**Biaxial strain in the (0001) plane as a control parameter for the strain normal to the plane of TiCoGe (P-62m)**

At which biaxial strain in the (0001) plane does the strain normal to the plane of TiCoGe (P-62m) reach -1.79 %, within 0.20 %? This section answers the question with PBE calculations in VASP 6.6.1. Calculations are available only at -1.5, -0.75, +0.75 and +1.5 %.

A first calculation at -0.75 % yields 0.81 %.
So far the value is too high. It is known that a crystal that is stretched in a plane usually gets thinner across it. The next run accordingly used +0.75 % and obtained -0.88 %.
A linear estimate from the last two runs places the target near +1.56 %. The closest setting that can be used is +1.5 %, and it yields -1.82 %.
This meets the target -1.79 % within the tolerance, and no further run is needed.